**A search through crystals of space group P3m1 that contain sulfur for a wanted formation energy**

The question in this part is which of 9 crystals of space group P3m1 that contain sulfur has a formation energy of −0.377 eV/atom, within 0.020 eV/atom, where the formation energy is calculated for one candidate at a time with PBEsol in VASP.

For each candidate, the mean atomic mass is already known, as shown in the table below.

| candidate | mean atomic mass (u) |
|---|---|
| Zn2BeSeS2 | 47.14 |
| Li4S3O | 17.49 |
| MgHgS2 | 72.25 |
| In3TeSeS | 97.18 |
| MgCdHgS3 | 72.25 |
| Mg2ZnCd3Se2S4 | 61.45 |
| Zn6Te2Se3S | 76.37 |
| MgCd4Hg3Se4S4 | 94.99 |
| Mg3Cd3Se5S | 69.76 |

Since earlier results for crystals of space group P3m1 that contain sulfur show that a higher mean atomic mass generally comes with a higher formation energy, this was used as a guide in the search.

The first calculation was done for Mg3Cd3Se5S, and the result is −0.901 eV/atom.

This is too low, so the next candidate should have a higher mean atomic mass: In3TeSeS, with a mean atomic mass of 97.18 u, which gives −0.372 eV/atom.

Since this result lies within the tolerance, this crystal is the one being looked for, and the search was complete after two runs.